## Adjusting biaxial strain in the (001) plane to reach a set mean nearest-neighbour distance for Ni2PdPtGe4 (Pm)

At which biaxial strain in the (001) plane does the mean nearest-neighbour distance of Ni2PdPtGe4 (Pm) reach 2.4425 Å, within 0.0010 Å? This is answered with MACE-MPA-0 calculations in MACE. Calculations can be carried out only at the following settings: -2.4, -1.2, 0, +1.2 and +2.4 %.

The first run, at −1.2 %, gives 2.4240 Å. It is known that stretching a crystal usually moves its atoms apart. With the current value too low, the search moves to +1.2 %, and the run returns 2.4370 Å. The last two runs, joined by a straight line, put the target near +2.2 %. +2.4 % is the closest available setting and gives 2.4427 Å. The search is complete, since this value is within the tolerance.

All runs described above are listed below in the order in which they were made.

```
strain (%)  mean nearest-neighbour distance (Å)
−1.2                                     2.4240
1.2                                      2.4370
2.4                                      2.4427
```